### Matching a set formation energy within crystals that contain aluminium

Which of the 12 crystals that contain aluminium reaches a formation energy of -0.3331 eV/atom, within 0.0600 eV/atom, follows from calculations with PBEsol in VASP, run for one candidate at a time. The following table gives the volume per atom of each candidate from earlier calculations.

| candidate | structure | volume per atom (Å³) |
|---|---|---|
| Al5B2As5P2 | R3m | 19.539 |
| Al3As2N | I-4m2 | 17.695 |
| ScAl2In3N6 | C2 | 11.016 |
| Sc8AlInN10 | P4/m | 11.098 |
| TaAlNi | Cmmm | 14.157 |
| AlAgS2 | R3m | 17.978 |
| YAlCO | P6_3mc | 13.201 |
| Al3Sn | Cmmm | 19.176 |
| Al8BiAs7 | Pmm2 | 23.902 |
| Al3Pd5 | Cmmm | 14.138 |
| V2AlC | R-3m | 11.937 |
| Al2Ga3In3As8 | Pm | 24.689 |

The search relies on a trend from earlier results for crystals that contain aluminium: where the volume per atom is larger, the formation energy is mostly higher as well.

A calculation for V2AlC, the first candidate, gives a formation energy of -0.4879 eV/atom.

The result falls short of the target. The search moves to a larger volume per atom and takes YAlCO (13.201 Å³), which gives -1.7132 eV/atom.

The result for YAlCO moves away from the target, against the rule of thumb, so the volume per atom does not settle the matter alone. Since the value lies below the target, the search picks Al2Ga3In3As8, whose volume per atom of 24.689 Å³ is larger. It gives -0.2767 eV/atom.

With this match, the search concludes after three runs.